Tuning the density of ScAlO3 (C2/m) by biaxial strain in the (001) plane

We search for the biaxial strain in the (001) plane that brings the density of ScAlO3 (C2/m) to 3.41 g/cm³ ± 0.01 g/cm³, using MACE-MPA-0 in MACE. No settings other than -1.6, -0.8, 0, +0.8 and +1.6 % can be run.

A first calculation at 0 % returns 3.45 g/cm³. The current value is too high. It is known that stretching a crystal usually lowers its density. Accordingly, +1.6 % comes next and yields 3.37 g/cm³. A straight line through the last two results puts the target near +0.80 %. We run the nearest available setting, +0.8 %, and get 3.41 g/cm³. That matches the target of 3.41 g/cm³ within the tolerance, and the search stops here.